Which biaxial strain in the (001) plane brings the minimum optical phonon frequency of Mg2SeS (P-4m2) to 105.7 cm⁻¹, within 0.4 cm⁻¹? PBE calculations in VASP are made at several settings to find out. Runs are available only at 0, +1.2, +2.4 and +3.6 %.

The search starts at 0 %, which gives 102.8 cm⁻¹. The starting setting lay at the limit of the range, and its value was below the target. All remaining candidates lay on one side of it. +2.4 % was tried next and gave 108.6 cm⁻¹. By a straight line through the two latest values, the target lies at about +1.2 %. At +1.2 %, the nearest setting, the result is 105.7 cm⁻¹. This lies within the tolerance of the target, so the search ends.